# How the biaxial strain in the (001) plane controls the minimum optical phonon frequency of WP2 (Cmc2_1)

Using the unnamed code and r2SCAN, we look for the biaxial strain in the (001) plane at which the calculated minimum optical phonon frequency of WP2 (Cmc2_1) equals 155 cm⁻¹, allowing a deviation of 1 cm⁻¹. Keep in mind that runs are available only at -2, -1, 0, +1 and +2 %, so the answer has to be one of these values.

The first calculation, at 0 %, yields 163 cm⁻¹. Because the result is too high and a single run says nothing about the direction, we add a run at +1 %. The result is 159 cm⁻¹. The linear estimate based on the last two runs is about +2.0 %. Since +2 % is the nearest setting we have, we run there and find 155 cm⁻¹. This lies within the tolerance of the target, so the search ends here.